We looked for the biaxial strain in the (0001) plane that brings the band gap of ScInO3 (R3c) to 2.777 eV, with a tolerance of 0.020 eV, using PBE in SIESTA. We did not relax the structures in this step. They had already been relaxed with PBEsol. Only the settings -2.4, -1.2, 0, +1.2 and +2.4 % were possible for the runs.

The first run, at 0 %, gives 2.929 eV. Since this is too high and we do not yet know which way the value changes, we also ran −2.4 %, which gives 3.051 eV. A straight line through the last two runs reaches the target at about +3.0 %. The nearest setting we can use is +2.4 %, and it gives 2.739 eV. With the target between the values at 0 % and +2.4 %, the obvious next step is +1.2 %, which lies in between: 2.842 eV. In the end no setting worked. The settings +1.2 % and +2.4 % are neighbours, and 2.777 eV falls between their results, yet both miss the tolerance. The nearest is +2.4 %, giving 2.739 eV, and a linear interpolation puts the target at roughly +2.0 %.